Volume per atom of MgSeO4 (Cmcm) as a function of biaxial strain in the (001) plane

For MgSeO4 (Cmcm), we look for the biaxial strain in the (001) plane that gives a volume per atom of 12.50 Å³ within 0.04 Å³. The volume per atom is calculated with PBE, using VASP. Runs can be done at -1.5, 0, +1.5 and +3 %, and at no other setting.

At 0 %, the first run gives 12.73 Å³. At this point the result is too high. It is known that stretching a crystal usually gives it more volume. Applying this, the next setting is -1.5 %, and the run gives 12.49 Å³. This lies within the tolerance around the target, and the search is complete after two runs.